Among 11 films with (110) faces that contain silicon, which one has an ionisation energy of 4.99 eV, within 0.10 eV? I find out with HSE06@PBE calculations in GPAW, one crystal at a time. Before these calculations, I relaxed the crystal structures with a different method, PBEsol. Before starting, I list the band gap of the candidates, which earlier calculations have already provided.

| candidate | crystal structure | film | band gap (eV) |
|---|---|---|---|
| Si(110) | diamond | 15.4 Å, H-capped | 1.5 |
| Y2Si2O7(110) | C2/m | 10.7 Å | 5.9 |
| MgSiAs2(110) | I-42d | 10.5 Å | 1.6 |
| Lu2Si2O7(110) | C2/m | 5.3 Å | 5.3 |
| Si2N2O(110) | Cmc2_1 | 18.8 Å | 5.3 |
| Si3GeC2(110) | C222_1 | 9.1 Å | 1.0 |
| ZrSiSO3(110) | – | 9 Å, S at the surface | 3.4 |
| Mg2Si3GeN6(110) | – | 10 Å, Ge at the surface | 3.2 |
| Si3Ge(110) | Pmn2_1 | 10.4 Å, H-capped | 1.9 |
| SnSiO4(110) | C222_1 | 5.1 Å | 4.4 |
| ZrSiO4(110) | F-43m | 11.7 Å | 3.0 |

In earlier results for films with (110) faces that contain silicon, the band gap and the ionisation energy mostly rise together: a larger band gap usually means a higher ionisation energy. I let this guide the search. For Si2N2O(110), the first candidate, I get an ionisation energy of 7.71 eV. The result is above the target. I therefore choose Si3Ge(110), with a smaller band gap of 1.9 eV, and get 5.28 eV. The last two results, joined by a straight line, point to a band gap of about 1.5 eV. I pick Si(110), the nearest remaining candidate with 1.5 eV, which gives 4.99 eV. With this result I have found the crystal I was looking for.